Target: mean nearest-neighbour distance of MgCl2 (single layer) equal to 2.5016 Å (tolerance 0.0007 Å). Varied: biaxial strain in its plane. Method: PBEsol, GPAW. The data set contains runs at -0.5, 0, +0.5 and +1 % and at no other settings.

The first run, at 0 %, gives 2.4972 Å.

+1 % is chosen next. The value so far is too low, and stretching a crystal usually moves its atoms apart. The run with +1 % gives 2.5071 Å.

A straight line through the last two runs reaches the target at about +0.44 %. The nearest available setting is +0.5 %, which gives 2.5021 Å.

With 2.5021 Å at +0.5 %, the target of 2.5016 Å is met after three runs.

All runs, in chronological order:

| strain (%) | mean nearest-neighbour distance (Å) |
|---|---|
| 0 | 2.4972 |
| 1 | 2.5071 |
| 0.5 | 2.5021 |